On the strain along [001] under uniaxial stress required for a given volume per atom of Pt3IrSi4 (Pm)

This problem asks for the strain along [001] under uniaxial stress that brings the volume per atom of Pt3IrSi4 (Pm) to 14.982 Å³, within 0.008 Å³. Each run is a PBE calculation in VASP. Runs are possible at -3, -2, -1 and 0 %, and at no intermediate or other setting.

The search begins at -1 %, where the result is 15.034 Å³.
It is known that stretching a crystal usually gives it more volume. As the value so far is too high, the next setting lies on the side this indicates, and the run at -2 % gives 14.983 Å³.
This lies within the tolerance of the target value, and no further runs are needed.